**Biaxial strain in the (0001) plane and the band gap of BaSr2Cl6 (P-6)**

For BaSr2Cl6 (P-6), the question is which biaxial strain in the (0001) plane gives a band gap of 5.25 eV within 0.02 eV. Each run is an r2SCAN calculation in GPAW 26.7.0. Calculations are available only at -4.5, -3, -1.5 and 0 %.

First run: 0 %, giving 5.12 eV. A value below the target at the end of the range leaves only one direction open. The run with -3 % comes next and gives 5.39 eV.

By linear estimate from the last two runs, the target lies near -1.4 %. The run at -1.5 %, the closest setting available, gives 5.26 eV. The result lies within the tolerance, and the search stops here.